To find the pressure at which AlN (wurtzite) had a linear thermal expansion coefficient at 300 K of 1.68 ×10⁻⁶/K, within 0.05 ×10⁻⁶/K, a series of PBEsol calculations was run in Quantum ESPRESSO. Runs were possible at 0, 5, 10, 15 and 20 GPa and at no intermediate or further settings.

Starting at 15 GPa, the first result was 1.83 ×10⁻⁶/K. Too high a value had been obtained, and with only one run the direction was unclear. At 20 GPa, the second run gave 1.57 ×10⁻⁶/K. For 15 GPa and 20 GPa, two neighbouring settings, the results enclosed the target of 1.68 ×10⁻⁶/K without either coming within the tolerance. I therefore recorded 20 GPa as the closest, with 1.57 ×10⁻⁶/K. Along a straight line between the two results, the target was reached at about 17.9 GPa.